At which biaxial strain in the (010) plane does the mean nearest-neighbour distance of Si7Ge4Sn (Cm) come to 2.373 Å, within 0.002 Å? I answered this with calculations using r2SCAN in VASP. Only -3, -2, -1 and 0 % can be used as settings.

I started at 0 %, which gives 2.402 Å. I found the value to be too high. As stretching a crystal usually moves its atoms apart, the next setting to try was −1 %, and it gave 2.388 Å. Drawing a straight line through the two most recent results puts the target at roughly −2.1 %. The nearest setting I can use is −2 %. It gives 2.374 Å. That is close enough to the target of 2.373 Å, and no further runs were needed.